## Searching among crystals that contain tellurium for a chosen minimum direct gap

Which of 10 crystals that contain tellurium reaches a minimum direct gap of 0.97 eV, within 0.06 eV? To answer this, I computed the minimum direct gap of one candidate at a time with WC in Quantum ESPRESSO. All calculations start from structures that I relaxed previously with r2SCAN. I list below the mean atomic mass of each candidate, which is known in advance.

\begin{tabular}{lrr}
\hline
candidate & structure & mean atomic mass (u) \\
\hline
Cs2TeCl6 & Fm-3m & 67.35 \\
ZnTe & P6\_3mc & 96.49 \\
BaTiTe3 & P3m1 & 113.60 \\
Ge6Te5Se & Cm & 96.06 \\
Pb3Te2Se & P-3m1 & 159.30 \\
GeBi2Te2S2 & Cm & 115.70 \\
Pb5Te4Se & I4/mmm & 162.54 \\
SnPb4TeS4 & R3m & 120.33 \\
Cd5Te4Se & I-4m2 & 115.14 \\
Ga2TeSeS & Cc & 75.62 \\
\hline
\end{tabular}

Earlier results for crystals that contain tellurium show that those with a higher mean atomic mass mostly have a smaller minimum direct gap. I used this trend to guide the choice of candidates.

The first candidate was GeBi2Te2S2, for which I obtained a minimum direct gap of 0.31 eV.

That is too low. Moving to a lower mean atomic mass, I calculated Ge6Te5Se, whose mean atomic mass is 96.06 u, and found 0.65 eV.

A straight line through the last two results puts the target at a mean atomic mass of about 77.58 u. Of the remaining candidates, Ga2TeSeS comes closest, at 75.62 u, and it gave 1.82 eV.

The search did not yield a crystal with the target value of 0.97 eV. From the trend in my results and the rule I followed, the mean atomic mass of such a crystal should lie between 75.62 u and 96.06 u, but no candidate that I have not yet computed falls there. The closest was Ge6Te5Se, with 0.65 eV.